Aim: a crystal among 12 crystals of space group P31m with a bulk modulus of 162.4 GPa, within 5.0 GPa. Method: PBE in VASP, one candidate at a time. Known values of the volume per atom, from earlier calculations, for each candidate:

| candidate | volume per atom (Å³) |
|---|---|
| AlGa2In3N6 | 13.68 |
| Al3Ga3Sb3As2P | 26.12 |
| Al3GaIn2P6 | 22.55 |
| TiWN | 12.22 |
| Al2GaIn3N6 | 13.47 |
| ScAl5N6 | 11.21 |
| Al6As5P | 23.06 |
| HfTi2Si3C6 | 12.25 |
| Al3Ga2InP6 | 21.67 |
| ZrSi5C6 | 11.34 |
| Al6As3PN2 | 17.91 |
| B6AsP2N3 | 9.18 |

I guide the choice by a trend seen in earlier results for crystals of space group P31m: those with a larger volume per atom mostly have a lower bulk modulus. My first calculation is for Al3Ga3Sb3As2P. It gives 56.7 GPa. Since the result falls short of the target, I choose AlGa2In3N6, with a smaller volume per atom of 13.68 Å³. It yields 142.6 GPa. A straight line through the last two results puts the target at a volume per atom of about 10.81 Å³. Among the remaining candidates, ScAl5N6 comes nearest (11.21 Å³). It gives 182.4 GPa. From a straight line through the previous two points, I expect the target at a volume per atom of roughly 12.45 Å³. I calculate HfTi2Si3C6 (12.25 Å³), the nearest one left, and obtain 172.5 GPa. The linear estimate points to a volume per atom of about 13.31 Å³. I take Al2GaIn3N6, whose volume per atom of 13.47 Å³ is nearest among the remaining ones, and get 146.6 GPa. Search closed without a match. From the results so far and the rule that guided the search, the wanted crystal should have a volume per atom between 12.25 Å³ and 13.47 Å³, but none of the untried candidates falls in that range. The closest result was that of HfTi2Si3C6, at 172.5 GPa.